# Finding the biaxial strain in the (0001) plane that gives Ca3Ag3SbAsP (P-6) a chosen density

We want to find the biaxial strain in the (0001) plane at which Ca3Ag3SbAsP (P-6) has a density of 5.889 g/cm³, with a tolerance of 0.007 g/cm³. To do this, we run PBEsol calculations in VASP 6.6.1 at several settings. Only a fixed set of settings is available for the runs, namely -1, -0.5, 0, +0.5 and +1 %.

At +0.5 %, the starting point, the calculation yields 5.803 g/cm³.

The result so far is too low. Since stretching a crystal usually lowers its density, the next setting should lie on the side that corrects this, so we ran -0.5 %, which gave 5.874 g/cm³.

We moved in the right direction but stopped short of the target. Going on to -1 % gives 5.910 g/cm³.

Neither -1 % nor -0.5 % gives a result within the tolerance, although the target of 5.889 g/cm³ lies between them and they are neighbours among the available settings. We therefore take -0.5 % as the closest, with 5.874 g/cm³. If the result changed linearly between the two, the target would be reached at about -0.71 %.